At which pressure does the volume per atom of WMoO6 (P4/mmm) reach 13.701 Å³, to within 0.030 Å³? Calculations with PBE in GPAW answer this. Calculations are limited to 0, 2.5, 5, 7.5 and 10 GPa.

The first run, at 0 GPa, gives 13.945 Å³. So far the result is too high. It is known that pressure lowers the volume per atom. The search therefore moves to 2.5 GPa, which gives 13.790 Å³. A straight line through the two latest points meets the target at roughly 3.9 GPa. Next is 5 GPa, the nearest available, giving 13.643 Å³. No available setting reaches 13.701 Å³ within the tolerance. The target sits between the neighbouring settings 2.5 GPa and 5 GPa, and a straight line between their results meets it at about 4.0 GPa. The nearer of the two is 5 GPa, which gives 13.643 Å³.

All runs described above, in the order they were made:

| pressure (GPa) | volume per atom (Å³) |
|---|---|
| 0 | 13.945 |
| 2.5 | 13.790 |
| 5 | 13.643 |